One at a time, candidates from 10 crystals that contain sodium are calculated with PET-OMAD-S in UPET until one shows a transverse speed of sound of 2.4 km/s, within 0.1 km/s.

The mean nearest-neighbour distance of every candidate is known from previous calculations and is collected in the following table.

| candidate | mean nearest-neighbour distance (Å) |
|---|---|
| Na3Sc2InS6 (C2/m) | 2.6519 |
| NaLiSiH6 (F-43m) | 1.7389 |
| NaLi4Ag3S4 (P-43m) | 2.5604 |
| Na4HCl3 (Pm-3m) | 2.7544 |
| Na6CdBr8 (Fm-3m) | 2.8761 |
| NaAlGe (half-Heusler) | 2.7324 |
| Na2PdC2 (P-3m1) | 1.9534 |
| Na2LiRh3O6 (C2/m) | 2.1119 |
| Na3AgBr4 (Pm-3m) | 2.9200 |
| NaLi3Br4 (Pm-3m) | 2.7854 |

Previous results for crystals that contain sodium show mean nearest-neighbour distance and transverse speed of sound mostly moving in opposite directions, those with a larger mean nearest-neighbour distance having a lower transverse speed of sound. This guides the selection.

1. The first candidate is Na3Sc2InS6, whose transverse speed of sound comes out as 3.1 km/s.
2. The value exceeds the target, so the search moves to a larger mean nearest-neighbour distance, taking Na3AgBr4 (2.9200 Å). Its result is 1.8 km/s.
3. The last two results, joined by a straight line, point to a mean nearest-neighbour distance of about 2.7963 Å. The next candidate is NaLi3Br4, whose mean nearest-neighbour distance of 2.7854 Å comes closest, and it gives 2.2 km/s.
4. A straight line through the last two results puts the target at a mean nearest-neighbour distance of about 2.7181 Å. Among the crystals left, NaAlGe comes nearest, with 2.7324 Å, and it gives 3.0 km/s.
5. This is too high, so a crystal with a larger mean nearest-neighbour distance comes next: Na4HCl3, with a mean nearest-neighbour distance of 2.7544 Å. It gives 2.8 km/s.

After five runs, the search closes without a crystal of the required kind. The rule applied throughout, together with the values obtained, points to a mean nearest-neighbour distance between 2.7544 Å and 2.7854 Å, yet no remaining candidate lies in that range. Of the computed crystals, NaLi3Br4 comes nearest, with 2.2 km/s.